Comparing zinc-doped crystals against a target maximum gap near the Fermi level

Among 15 zinc-doped crystals, we look for one with a maximum gap near the Fermi level of 2.023 eV, within 0.200 eV, calculating each candidate separately with r2SCAN in VASP. Below, the change in volume per atom of each candidate is given as found in earlier calculations.

```
candidate   crystal structure                      defect  change in volume (%)
HgCdTe2                  P3m1  Zn-doped, cell of 36 atoms                −1.229
MgSiN2                   R-3m  Zn-doped, cell of 28 atoms                 0.350
AlGaB4N6                   Pm  Zn-doped, cell of 24 atoms                 5.976
Al2GaInN4                 I-4  Zn-doped, cell of 32 atoms                 0.956
ScAl2GaO6                  R3  Zn-doped, cell of 40 atoms                 1.568
GaIn5As4P2                 Cm  Zn-doped, cell of 24 atoms                −2.261
Ag2CO3                 P2_1/m  Zn-doped, cell of 36 atoms                 0.034
Ga6As5P                  P3m1  Zn-doped, cell of 36 atoms                −0.301
Ga2CdSe4                  I-4  Zn-doped, cell of 35 atoms                −0.477
LiInO2               I4_1/amd  Zn-doped, cell of 32 atoms                 1.631
CdP2                   Pna2_1  Zn-doped, cell of 24 atoms                −2.129
Ba2AgSb               Heusler  Zn-doped, cell of 32 atoms                 0.171
Li3BN2               P4_2/mnm  Zn-doped, cell of 24 atoms                 7.383
InAlN2                   P3m1  Zn-doped, cell of 32 atoms                −2.179
Al6As5P                    Pm  Zn-doped, cell of 24 atoms                −0.130
```

Within zinc-doped crystals, those with a larger change in volume per atom have mostly shown a larger maximum gap near the Fermi level in earlier results, and this guides the search.

We start with Zn-doped Ba2AgSb, which gives 0.449 eV.

This is too low, so a crystal with a larger change in volume per atom is tried next: Zn-doped LiInO2, whose change in volume per atom is 1.631 %. It gives 2.144 eV.

This crystal is the one that was looked for, and the search ends here.